The question is at which strain along [11-20] under uniaxial stress the volume per atom of TaNb3N4 (P-6m2) reaches 10.686 Å³, within 0.009 Å³. Calculations with PBE in VASP answer it. Each run must use one of the settings -1.6, -0.8, 0, +0.8 and +1.6 %.

Run one is at 0 %. It gives 10.726 Å³. The result up to now is too high. The relevant fact is that stretching a crystal usually gives it more volume. This points toward -0.8 %. At -0.8 % the value is 10.682 Å³. The tolerance is met. The search is complete after two runs.